We search for the biaxial strain in the (001) plane that brings the in-plane stress of Na3IO (Pm-3m) to 0.65 GPa, within 0.10 GPa, using PBE calculations in VASP. Only the settings -2.4, -1.2, +1.2 and +2.4 % are accessible to the calculations.

We start at -2.4 % and obtain -1.63 GPa. The result so far is too low. The search continues on the side indicated by the fact that more stretching needs more tensile stress, with +1.2 % giving 0.67 GPa. The result meets the target of 0.65 GPa within tolerance, so the search stops here, after two runs.